Find one of 12 cadmium-doped crystals that contain oxygen whose change in volume per atom is 2.99 %, within 0.20 %. You compute the candidates one after another using PET-OMat-S in UPET. The table below lists the distance to the site's neighbours of each candidate, taken from earlier calculations.

```
candidate	crystal structure	defect	mean distance to neighbours (Å)
Ag2O	CdI2 type	Cd-doped, cell of 27 atoms	2.262
AlGaO3	R3c	Cd-doped, cell of 40 atoms	2.270
MgAl2O4	Cmcm	Cd-doped, cell of 70 atoms	2.224
Al3GaO6	R3	Cd-doped, cell of 40 atoms	2.257
ScMnAsO	P4/nmm	Cd-doped, cell of 32 atoms	2.498
ScBiTeO2	I4mm	Cd-doped, cell of 25 atoms	2.430
YAlO3	Pnma	Cd-doped, cell of 40 atoms	2.205
ZnGa2O4	spinel	Cd-doped, cell of 28 atoms	2.229
MgZn3O4	P3m1	Cd-doped, cell of 32 atoms	2.183
La2SO2	P-3m1	Cd-doped, cell of 30 atoms	2.490
ZnAl2O4	spinel	Cd-doped, cell of 56 atoms	2.108
Rb3AuO2	R-3c	Cd-doped, cell of 24 atoms	2.027
```

We pick candidates with a simple rule that holds for cadmium-doped crystals that contain oxygen: a larger distance to the site's neighbours usually comes with a smaller change in volume per atom.

1. You start with Cd-doped YAlO3, which gives 4.89 %.
2. Since the value exceeds the target, Cd-doped AlGaO3 comes next, with a larger distance to the site's neighbours of 2.270 Å. It gives 2.40 %.
3. From a linear estimate, the target sits at a distance to the site's neighbours of about 2.255 Å. Cd-doped Al3GaO6, with 2.257 Å, is the nearest candidate left and gives 2.90 %.

The value is close enough to 2.99 %, so this crystal is the answer.